This memo tracks a search over 14 films that contain oxygen. Target ionisation energy: 5.851 eV, within 0.100 eV. Runs use PBEsol in Quantum ESPRESSO 7.5, one crystal at a time.

Earlier calculations give the mean nearest-neighbour distance of each candidate:

| candidate | crystal structure | film | mean nearest-neighbour distance (Å) |
|---|---|---|---|
| In2O3(100) | Pbcn | 8.0 Å | 2.09 |
| Al2GaInO6(10-10) | P-3m1 | 11.0 Å | 1.89 |
| YNbO4(010) | C2/c | 5.5 Å | 1.90 |
| Ge2N2O(010) | Cmc2_1 | 8.7 Å | 1.77 |
| Mg2ZnO3(10-10) | P-3m1 | 5.2 Å | 1.96 |
| BaHfAg2O4(010) | C2/m | 6.8 Å | 2.06 |
| Zn3CdO4(010) | Cm | 6.6 Å | 1.93 |
| Hf2Ti2SO7(100) | – | 8 Å, S at the surface | 1.94 |
| YTaO4(001) | P2_1 | 15.9 Å | 2.03 |
| LiSiNO(100) | Pca2_1 | 13.0 Å | 1.70 |
| BeO(001) | P4_2/mnm | 13.4 Å | 1.59 |
| ZnCdO2(100) | Pmn2_1 | 10.2 Å | 1.98 |
| ZrTiO4(001) | P2_1 | 10.1 Å | 1.96 |
| HfTiO4(100) | C2/m | 10.0 Å | 1.96 |

For films that contain oxygen, earlier results show a trend: those with a larger mean nearest-neighbour distance mostly have a lower ionisation energy. The search uses this.

First candidate: BeO(001). Its ionisation energy is 7.046 eV.

Too high. Next is a crystal with a larger mean nearest-neighbour distance: Ge2N2O(010), at 1.77 Å. It gives 6.624 eV.

Too high, so we look for a larger mean nearest-neighbour distance. YNbO4(010) has 1.90 Å. It gives 7.115 eV.

The run on YNbO4(010) did not follow the mean nearest-neighbour distance trend. The result moved away from the target. The search goes on. To bring the value down, a larger mean nearest-neighbour distance was needed. In2O3(100), with a mean nearest-neighbour distance of 2.09 Å, came next and gave 5.815 eV.

The target was 5.851 eV. This crystal meets it, so the search stops.